At which strain along [010] under uniaxial stress does the density of Ga5InAs2N4 (Cm) reach 5.816 g/cm³, within 0.007 g/cm³? Calculations with MACE-MPA-0 in MACE 0.3.16 answer this. Calculations are available only at the following settings: -3, -1.5, 0, +1.5 and +3 %.

A first calculation at 0 % yields 5.852 g/cm³. The value so far is too high. Since stretching a crystal usually lowers its density, the next run moves to +3 %, which gives 5.781 g/cm³. The last two runs, joined by a straight line, point to about +1.5 %. The run at +1.5 %, the nearest setting, gives 5.816 g/cm³. With this value inside the tolerance, no further runs are needed.

The table below lists every run described above, in the order in which it was made.

```
strain (%)	density (g/cm³)
0	5.852
3	5.781
1.5	5.816
```